At which biaxial strain in the (0001) plane does GaInSbP (P3m1) have a mean nearest-neighbour distance of 2.522 Å, within 0.001 Å? This is determined with PET-OMat-S calculations in UPET. Runs are possible only at -0.5, 0, +0.5 and +1 %.

At 0 %, the result is 2.517 Å. Stretching a crystal usually moves its atoms apart. As the value is too low, +0.5 % is the next setting to try. It gives 2.522 Å. With this result inside the tolerance, the search ends. It took two runs.